**Target Young's modulus among crystals that contain nitrogen**

This record asks which of 14 crystals that contain nitrogen has a Young's modulus of 430.86 GPa, to within 10.00 GPa. The Young's modulus is calculated for one candidate at a time with PET-OMAD-S in UPET. The table below lists the volume per atom of each candidate, taken from earlier calculations.

| candidate | structure | volume per atom (Å³) |
|---|---|---|
| B2PN | Pmn2_1 | 8.52 |
| ZrWN | P4/nmm | 13.96 |
| Ta5NbN6 | Pmm2 | 10.64 |
| ZrNb3Mo2N6 | P3m1 | 10.58 |
| MgZr2N3Cl | P4/mmm | 13.51 |
| Sn3N4 | I-43d | 14.68 |
| Hf2AgN3 | R-3m | 13.34 |
| HfMoCN | P-3m1 | 11.12 |
| Ga4AsPN2 | P-42m | 15.87 |
| Sr2ZrHfN4 | C2/m | 14.07 |
| TaNbN2 | Pmm2 | 10.65 |
| Y2Al3Ga3N8 | Pm | 11.98 |
| Sc3In2N5 | Immm | 11.71 |
| Al3PN2 | Imm2 | 13.08 |

Earlier work on crystals that contain nitrogen suggests that their volumes per atom and Young's moduli mostly move in opposite directions, a larger volume per atom going with a lower Young's modulus. That guided the selection here.

1. Sr2ZrHfN4 is calculated first and gives 282.75 GPa.
2. Too low. Moving to a smaller volume per atom, the search takes Sc3In2N5, at 11.71 Å³, which returns 283.88 GPa.
3. To bring the value up, a candidate with a smaller volume per atom is needed. B2PN, whose volume per atom is 8.52 Å³, gives 429.04 GPa.

That matches 430.86 GPa closely enough, so the search stops after three runs.